What biaxial strain in the (001) plane gives Y2BiO2 (I4/mmm) a density of 7.25 g/cm³, within 0.01 g/cm³? LDA calculations in CP2K provide the answer. The choice is limited to -0.75, 0, +0.75 and +1.5 %, since runs are possible only there.

Starting at 0 %, the value is 7.32 g/cm³. The value so far is too high. Since stretching a crystal usually lowers its density, the next setting is +1.5 %, which gives 7.18 g/cm³.

A straight line through the last two runs reaches the target at about +0.75 %. The nearest available setting, +0.75 %, gives 7.25 g/cm³. The result is within the tolerance, and no further run is needed.